### A wanted mean nearest-neighbour distance for HfTiO4 (C2/m), reached by changing the biaxial strain in the (001) plane

This search looks for the biaxial strain in the (001) plane that gives HfTiO4 (C2/m) a mean nearest-neighbour distance of 1.9654 Å, within 0.0004 Å. All runs use PBEsol in VASP. The choice is limited to -1.6, -0.8, 0, +0.8 and +1.6 %. Runs at other settings are not possible.

First setting 0 %. The value comes out as 1.9602 Å. The result is too low. From physics, stretching a crystal usually moves its atoms apart. That points to +0.8 % as the next setting. +0.8 % gives 1.9627 Å.

A straight line through the last two runs reaches the target at about +1.66 %. The nearest available setting is +1.6 %. It gives 1.9655 Å. This is close enough. The search is complete after three runs.